# Selecting among crystals of space group I4/mmm by mean nearest-neighbour distance

A mean nearest-neighbour distance of 2.158 Å, to within 0.020 Å, is sought among 13 crystals of space group I4/mmm. Each candidate in turn is calculated with PW91 in VASP 6.6.1.

The search is guided by the mean atomic mass, known for all candidates and given below.

\begin{tabular}{lr}
\hline
candidate & mean atomic mass (u) \\
\hline
TiBe12 & 12.0 \\
LaB2 & 53.5 \\
CsMn2P2 & 60.9 \\
Ta2W & 181.9 \\
Ga3W & 98.3 \\
Fe & 55.8 \\
Si & 28.1 \\
ZrAl8Co4 & 41.8 \\
ZrBe12 & 15.3 \\
NbGa3 & 75.5 \\
CoNi2Sn6 & 98.7 \\
TiAl8Co4 & 38.4 \\
CoNi2Si6 & 38.3 \\
\hline
\end{tabular}

Previous work on crystals of space group I4/mmm shows that a higher mean atomic mass usually goes with a larger mean nearest-neighbour distance. Within crystals of space group I4/mmm, this serves as a guide when choosing which candidate to calculate. The first calculation, for Fe, yields 2.422 Å. Since the result exceeds the target, ZrBe12 is chosen next for its lower mean atomic mass of 15.3 u. Its value is 2.182 Å. Too high, so the search moves to a lower mean atomic mass. TiBe12, at 12.0 u, yields 2.162 Å. The calculation for TiBe12 gives 2.162 Å, which lies within the tolerance. The search ends here, after three runs.